Matching a set minimum direct gap among crystals that contain antimony

Goal: find which of 12 crystals that contain antimony has a minimum direct gap of 0.20 eV, within 0.03 eV. The minimum direct gap is calculated for one candidate at a time with r2SCAN+rVV10 in the unnamed code.

Mean nearest-neighbour distance of each candidate, from earlier calculations:

| candidate | mean nearest-neighbour distance (Å) |
|---|---|
| Ga2GeSb2S7 (P3m1) | 2.5539 |
| GeBi3SbSe7 (P3m1) | 2.8458 |
| GeSb2Te4 (R3m) | 2.9640 |
| ScGe2SbSe5 (P3m1) | 2.7293 |
| AlGaSbAs (R3m) | 2.5029 |
| TaSbC2 (R3m) | 2.0904 |
| GeSb2Se4 (R3m) | 2.7658 |
| Bi5SbTe7Se2 (P3m1) | 3.0455 |
| InGeSbS4 (R3m) | 2.5850 |
| Sb2TeSe (P3m1) | 2.9420 |
| ScGe2SbS5 (P3m1) | 2.6163 |
| Bi4Sb2Te8S (C2/m) | 3.0280 |

In crystals that contain antimony, mean nearest-neighbour distance is a useful guide, since earlier results mostly pair a larger mean nearest-neighbour distance with a smaller minimum direct gap. First candidate: AlGaSbAs, with a minimum direct gap of 0.88 eV. That is too high, so the next candidate should have a larger mean nearest-neighbour distance: Sb2TeSe, with 2.9420 Å, which gives 0.18 eV. This is the crystal sought, and the search ends.